Which pressure brings the minimum direct gap of NaAuC2N2 (R-3) to 0.9 eV? We accept anything within 0.1 eV. To find out, we run HSE06 in Quantum ESPRESSO. All structures had already been relaxed with r2SCAN. The values here were calculated on those structures. Nothing between the listed points is computed. The available settings are 0, 2.5, 5, 7.5 and 10 GPa.

The search begins at 2.5 GPa, which gives 1.7 eV.

That is too high. One run does not tell us which way to go, so we try 0 GPa. It gives 2.2 eV.

The last two runs define a straight line. That line reaches the target around 6.5 GPa. So we go to 7.5 GPa, which gives 1.0 eV.

That is close enough to the target. The search took three runs.

Below is the full list of runs. Each row is one run, in the order it was made.

```
pressure (GPa)  minimum direct gap (eV)
2.5                                 1.7
0                                   2.2
7.5                                 1.0
```